## Setting the minimum direct gap of WMoTeSe3 (P3m1) by variation of biaxial strain in the (0001) plane

The aim is to find the biaxial strain in the (0001) plane that brings the minimum direct gap of WMoTeSe3 (P3m1) to 1.115 eV, within a tolerance of 0.040 eV. The calculations are carried out with r2SCAN+D3(BJ) in VASP 6.6.1. The accessible settings are limited to -3.6, -2.4, -1.2 and 0 %, and the answer is therefore confined to these values.

Starting at 0 %, the calculation yielded 0.847 eV. Since the first run already sat at the end of the range and fell short of the target, the only settings left to test are on the opposite side. Setting -2.4 % was taken next and gave 1.208 eV. The runs at -2.4 % and 0 % fall on either side of the target. The next calculation, at -1.2 %, gave 1.019 eV. No available setting gives a result within the tolerance. The two settings on either side of the target of 1.115 eV are -2.4 % and -1.2 %, and the closer of them is -2.4 %, which gave 1.208 eV. Linear interpolation between their results indicates a setting of about -1.8 %.